Density of CsHgF3 (cubic perovskite) as a function of pressure

Target: density of CsHgF3 (cubic perovskite) equal to 6.9 g/cm³ ± 0.1 g/cm³, varying the pressure. Method: r2SCAN, run in VASP 6.6.1. Runs can be performed at 0, 2.5, 5 and 10 GPa, and at no other setting.

The first run, at 5 GPa, gives 7.2 g/cm³.

It is known that pressure raises the density. With the present value too high, the next run uses 2.5 GPa and gives 6.9 g/cm³.

The deviation from 6.9 g/cm³ is within the tolerance. The search is complete after two runs.